Sifting through crystals of three elements in pursuit of a given density

Which of 12 crystals of three elements has a density of 8.90 g/cm³, to within 0.20 g/cm³? To find out, the density is calculated for one candidate at a time with PBE in VASP 6.6.1. What we do know beforehand is the mean atomic mass of every candidate, as follows.

<table>
<tr><th>candidate</th><th>mean atomic mass (u)</th></tr>
<tr><td>V8CN (P4/mmm)</td><td>43.4</td></tr>
<tr><td>Al4CuPt (P4/mmm)</td><td>61.1</td></tr>
<tr><td>WTeSe6 (R-3)</td><td>98.2</td></tr>
<tr><td>In4PN3 (P-43m)</td><td>66.5</td></tr>
<tr><td>VWSi4 (Amm2)</td><td>57.9</td></tr>
<tr><td>SiPbBi2 (P3m1)</td><td>163.3</td></tr>
<tr><td>FeCo2Si (Heusler)</td><td>50.4</td></tr>
<tr><td>Ta2NbP3 (P-6)</td><td>91.3</td></tr>
<tr><td>Zr2Hf3C5 (C2/m)</td><td>77.8</td></tr>
<tr><td>HgBi2O6 (P4_2/mnm)</td><td>79.4</td></tr>
<tr><td>Na3Ag2F5 (Immm)</td><td>38.0</td></tr>
<tr><td>SiCO4 (P321)</td><td>17.3</td></tr>
</table>

For crystals of three elements, past results indicate that the mean atomic mass and the density tend to rise together. A higher mean atomic mass therefore points to a higher density, which informs the next choice. First up is Al4CuPt: its density comes out at 5.93 g/cm³. Since the value is below the target, a crystal with a higher mean atomic mass comes next. WTeSe6, whose mean atomic mass is 98.2 u, yields 6.40 g/cm³. That is too low, so the next candidate should have a higher mean atomic mass: SiPbBi2, with 163.3 u. It gives 9.06 g/cm³. This is the crystal being sought, so the search ends here.